Matching a desired band gap within crystals that contain sodium

Among 11 crystals that contain sodium, the one with a band gap of 1.41 eV, within 0.10 eV, was sought. The band gap was calculated for one candidate at a time with RPBE in Quantum ESPRESSO 7.5. Before the present calculations, all structures had been relaxed using PBE. Each candidate's mean atomic mass, known beforehand, is shown below.

| candidate | mean atomic mass (u) |
|---|---|
| NaRu2BiO6 (Cmm2) | 53.01 |
| NaRu2BiO6 (R3) | 53.01 |
| NaAgO (I4/mmm) | 48.95 |
| KNaTaNbO6 (R3) | 43.19 |
| NaRu2BiO6 (P4mm) | 53.01 |
| NaAlGaAgO4 (P3m1) | 36.45 |
| Na2AlGaO4 (P-3m1) | 25.84 |
| NaLiTaNbO6 (C2) | 39.98 |
| NaLiTa2O6 (R3) | 48.78 |
| NaTaO3 (P4/mbm) | 50.39 |
| Na2TaNbO6 (R3) | 41.58 |

The selection was guided by earlier results for crystals that contain sodium, in which a higher mean atomic mass is mostly accompanied by a smaller band gap.

The calculation for NaAlGaAgO4, taken first, gave 0.65 eV. Too low a result led to the choice of a crystal with a lower mean atomic mass, namely Na2AlGaO4 (25.84 u), which yielded 1.48 eV. The search was accordingly concluded, this crystal being the one that was looked for.